## Screening crystals that contain silicon for a given minimum direct gap

Which of these 10 crystals that contain silicon has a minimum direct gap of 5.1 eV, within 0.2 eV? To find out, we calculate the minimum direct gap candidate by candidate, with LDA in ABINIT. The crystal structures were not relaxed with the same method. That step had already been done with PBEsol.

For every candidate the mean atomic mass is known in advance, as listed below.

```
candidate   structure  mean atomic mass (u)
HfSi3Ge2N8         C2                 37.15
Si2CO6             C2                 18.24
SiGeO4           Cmmm                 27.45
Sc2SiGeO7          Cm                 27.51
NaScSi2O6        C2/c                 22.01
SiO2         I4_1/amd                 20.03
SiO2           P3_121                 20.03
MgSiP2          I-42d                 28.58
ZrSi5C6          P3m1                 25.31
Sc2ZnSiO6       P-6m2                 27.94
```

Earlier results for crystals that contain silicon show that those with a higher mean atomic mass mostly have a smaller minimum direct gap. We use this to guide the choice of candidates. We begin with Sc2SiGeO7, which gives 4.6 eV. This is too low, so we turn to a crystal with a lower mean atomic mass: ZrSi5C6, whose mean atomic mass is 25.31 u. It gives 0.7 eV. This result for ZrSi5C6 lies further from the target, which the rule of thumb did not predict. So the mean atomic mass is only part of the picture, and we carry on. We are below the target, and a crystal with a lower mean atomic mass comes next: Si2CO6, at 18.24 u. Its result is 6.3 eV. This is too high, so we turn to a crystal with a higher mean atomic mass: NaScSi2O6, whose mean atomic mass is 22.01 u. It gives 5.2 eV. Since this falls within the tolerance, this crystal is the answer, found after four runs.